Here we search 13 crystals of space group P3m1 that contain nitrogen for one whose density comes to 4.57 g/cm³ within 0.30 g/cm³. Calculations with PBE in VASP are run for one candidate at a time.

Here are the candidates with their mean atomic mass, which is known in advance.

```
candidate   mean atomic mass (u)
ZrHfNbN3                   67.44
HfMoN2                     75.61
Sc2TaNbN4                  52.47
ZrHfWN3                    82.60
Ta2W4CN5                   98.28
MoSiN2                     38.01
HfCuN2                     67.51
Ti8Al2C3N3                 32.18
Ta3NbC2N2                  85.97
HfTi2Mo3N6                 53.84
AlGa4SbN6                  42.64
TiPbAsN                    86.00
Y2Al3BN6                   29.47
```

Earlier results for crystals of space group P3m1 that contain nitrogen show that those with a higher mean atomic mass mostly have a higher density. We used this to guide our choice of candidates.

Our first choice is ZrHfWN3, with a calculated density of 12.14 g/cm³. We need to bring the value down, so the next crystal should have a lower mean atomic mass. We pick Y2Al3BN6 (29.47 u) and get 3.97 g/cm³. A straight line through the last two results puts the target at a mean atomic mass of about 33.37 u. Of the candidates left, Ti8Al2C3N3 comes nearest, with 32.18 u, and it gives 4.54 g/cm³. So this is the crystal that was sought, and the search ends at this point.